The question here is which of 15 films with (11-20) faces has an electron affinity of 3.522 eV, to within 0.060 eV. I calculated the electron affinity of the candidates one after another with PBEsol, using SIESTA 5.4.2. Earlier calculations provide the band gap for each of the candidates. These values are collected in the table below.

| candidate | crystal structure | film | band gap (eV) |
|---|---|---|---|
| MgCdSe2(11-20) | P3m1 | 8.6 Å | 2.17 |
| Si2Ge3Sn(11-20) | P3m1 | 4.1 Å, H-capped | 2.07 |
| InCuSeS(11-20) | P3m1 | 6.0 Å | 0.55 |
| SiGeSn2(11-20) | P3m1 | 8.6 Å, H-capped | 0.98 |
| MgCdTe2(11-20) | R3m | 9.3 Å | 2.02 |
| GaAs(11-20) | wurtzite | 10.0 Å | 1.31 |
| LiInTe2(11-20) | P3m1 | 6.8 Å | 1.26 |
| ScGaN2(11-20) | P3m1 | 8.4 Å | 1.92 |
| GaInSbAs(11-20) | P3m1 | 4.3 Å | 1.57 |
| Mg2Zn3S5(11-20) | R3m | 3.9 Å | 3.47 |
| BaZrS3(11-20) | P3m1 | 4.5 Å | 2.54 |
| GaBN2(11-20) | R3m | 5.8 Å | 2.16 |
| Si2GeSn(11-20) | R3m | 4.1 Å, H-capped | 2.10 |
| GaInBiSb(11-20) | R3m | 9.1 Å | 0.48 |
| GaInP2(11-20) | R3m | 8.0 Å | 1.28 |

Within films with (11-20) faces, earlier calculations show that the electron affinity mostly moves against the band gap, such that a larger band gap means a smaller electron affinity. The search followed this trend. I started the search with Si2Ge3Sn(11-20), whose electron affinity came out as 2.830 eV. With the result too low, I selected LiInTe2(11-20), which has a smaller band gap of 1.26 eV. It yielded 4.089 eV. A straight line through the last two results puts the target at a band gap of about 1.62 eV. Of the remaining candidates, GaInSbAs(11-20) comes closest, at 1.57 eV, and it gave 3.577 eV. The crystal thus meets the criterion, and the search was complete after three runs.